### HfSiC2 (P6_3mc): finding the strain along [11-20] under uniaxial stress that gives the wanted band gap

The task is to find the strain along [11-20] under uniaxial stress that brings the band gap of HfSiC2 (P6_3mc) to 1.98 eV, within 0.03 eV. Calculations with HSE06@PBE in GPAW answer it. A relaxation with PBEsol provides the crystal structures for these calculations. We restrict the search to -3, -1.5, 0, +1.5 and +3 %, since the setup allows runs at these settings only.

The first run, at 0 %, gives 1.80 eV. We are below the target, but one result cannot show the direction. A second run at -3 % gives 1.53 eV. A linear estimate from the last two runs puts the target near +2.0 %. We run the nearest available setting, +1.5 %, and get 1.96 eV. The value is close enough to 1.98 eV, so no further runs follow.